Selection of a crystal with a given ionisation energy from films with (001) faces

Among 11 films with (001) faces, one with an ionisation energy of 5.74 eV ± 0.10 eV is to be found. r2SCAN calculations in VASP are made for one candidate at a time.

For reference, mean nearest-neighbour distance is listed below for all candidates, taken from calculations made earlier.

| candidate | crystal structure | film | mean nearest-neighbour distance (Å) |
|---|---|---|---|
| CsI3(001) | Pnma | 10.5 Å | 3.15 |
| La3SiI5(001) | P-1 | 9.1 Å | 3.00 |
| SnSe(001) | rock salt | 6.0 Å | 2.69 |
| LuAgSe2(001) | P2_12_12_1 | 13.4 Å | 2.64 |
| GaAs(001) | Pa-3 | 7.1 Å | 2.42 |
| TlCl(001) | rock salt | 15.8 Å | 3.09 |
| LuVO4(001) | I4_1/a | 11.0 Å | 1.81 |
| RhPSe(001) | P2_13 | 11.6 Å | 2.30 |
| Sb2O3(001) | Pccn | 8.1 Å | 1.99 |
| ScGaO3(001) | Pnma | 7.5 Å | 1.97 |
| NaBF4(001) | Cmcm | 10.3 Å | 1.55 |

The candidates were chosen with the help of a trend seen in earlier results for films with (001) faces: where the mean nearest-neighbour distance is larger, the ionisation energy is mostly lower. The first candidate is GaAs(001), for which 5.49 eV is obtained. Since the value is too low, a smaller mean nearest-neighbour distance is looked for. RhPSe(001) (2.30 Å) is chosen and gives 5.18 eV. The rule of thumb is not followed by RhPSe(001), whose result lies further from the target. Other factors than the mean nearest-neighbour distance must play a part, and the search is continued. With the result below the target, Sb2O3(001) is calculated next, as its mean nearest-neighbour distance of 1.99 Å is smaller. This yields 5.73 eV. This crystal is therefore the one that was sought, and the search ends after three runs.